At which pressure does the volume per atom of NaAgB2Se4 (I422) reach 16.90 Å³, within 0.10 Å³? This was determined by PET-OMAD-S calculations in UPET. Results can be obtained at 0, 2, 4 and 8 GPa, but not at intermediate or further settings.

At 0 GPa, the initial calculation yields 18.14 Å³.
The result up to this point is too high. Given that pressure lowers the volume per atom, the setting 2 GPa is taken next, and it gives 17.41 Å³.
A linear estimate from the last two results places the target near 3.4 GPa, so the next run is made at 4 GPa, yielding 16.88 Å³.
As this lies within the tolerance around the target value, 16.90 Å³, the search stops here after three runs.